Tuning the minimum direct gap of Al3As2P (P3m1) by shear strain between [11-20] and [0001]

The aim is to find the shear strain between [11-20] and [0001] that brings the minimum direct gap of Al3As2P (P3m1) to 3.182 eV, to within 0.010 eV. Calculations use GLLB-SC in GPAW. The structures had been relaxed beforehand with PBE. The available settings are 0, +1.5, +3 and +4.5 %, and runs are limited to these.

Starting at 0 %, the calculation yields 3.381 eV.

Starting from an extreme setting left just one direction open once the first value proved too high. Next in line is +1.5 %, which yields 3.341 eV.

Still short of the target, though in the right direction, we continue to +4.5 % and get 3.188 eV.

Since this falls within the tolerance, no further run is needed.

Each of the runs just described is listed below, in the order in which it was made.

| strain (%) | minimum direct gap (eV) |
|---|---|
| 0 | 3.381 |
| 1.5 | 3.341 |
| 4.5 | 3.188 |